The density of LaCu4Pd (R3m) should come to 8.767 g/cm³ (tolerance 0.040 g/cm³). The pressure is varied, and each setting is calculated with PET-OMat-S in UPET. We can set up runs at 0, 3, 6, 9 and 12 GPa and at no other setting.

First run at 6 GPa: 8.965 g/cm³. Current value too high. As pressure raises the density, 0 GPa is the setting to try now. It gives 8.486 g/cm³. A straight line through the last two runs reaches the target at about 3.5 GPa. The nearest available setting is 3 GPa, which gives 8.741 g/cm³. Target reached, and the search ends after three runs.